Among 15 crystals of space group Cm, one is sought whose longitudinal speed of sound is 8.085 km/s, within 0.200 km/s. Each candidate is calculated in turn, using MACE-MPA-0 in MACE 0.3.16.

Below, the mean nearest-neighbour distance of each candidate is given. All values stem from earlier calculations.

| candidate | mean nearest-neighbour distance (Å) |
|---|---|
| VAlMoGe3 | 2.665 |
| Hf2Ti2NbN5 | 2.162 |
| ZrCrCN | 2.119 |
| MgZn6CdO8 | 2.009 |
| Ta2Nb4C3 | 2.191 |
| Ge2B12C | 1.699 |
| GeSnPb3 | 2.832 |
| Si5SnC2 | 2.043 |
| Si3Sn2C | 2.161 |
| Mg3ZnCd2O6 | 2.026 |
| ZrHf4Ti3O4 | 2.207 |
| Sc2NbSbO8 | 1.964 |
| Ni3Au2Sb2 | 2.586 |
| CdCu2SiSeS3 | 2.276 |
| SiGePb | 2.510 |

Among crystals of space group Cm, the mean nearest-neighbour distance and the longitudinal speed of sound mostly move in opposite directions. So a larger mean nearest-neighbour distance points to a lower longitudinal speed of sound. This guides the next choice.

The search starts with Si3Sn2C. It gives 4.696 km/s. This falls short of the target. The next crystal, Ge2B12C, has a smaller mean nearest-neighbour distance of 1.699 Å. Its result is 8.116 km/s. The value is close enough to 8.085 km/s. This crystal is therefore the answer.